At which biaxial strain in the (010) plane does the mean nearest-neighbour distance of HfSnO4 (Cmmm) come to 2.0802 Å, to within 0.0010 Å? This is answered here by PET-OMat-S calculations using UPET 0.3.1. Runs are limited to the following settings: -0.8, 0, +0.8 and +1.6 %.

At 0 %, a value of 2.0923 Å is obtained. So far the value is too high. It is known that stretching a crystal usually moves its atoms apart, and the search is therefore moved to -0.8 %, where 2.0804 Å results. The target of 2.0802 Å is thus reached within the tolerance, and the search ends here.